At which thickness of a film with (001) faces does the ionisation energy of AgCl (rock salt) reach 7.34 eV, within 0.01 eV? Calculations with PBE0@PBE in GPAW answer this. The atomic positions and cell shapes are relaxed beforehand with r2SCAN. We can compute the crystal only at 5.5, 11.1, 16.6 and 22.2 Å.

The first run, at 16.6 Å, gives 7.06 eV. That is too low, and one run does not show which way to go, so we try 5.5 Å. It gives 7.34 eV. The value falls inside the tolerance around the target, which ends the search after two runs.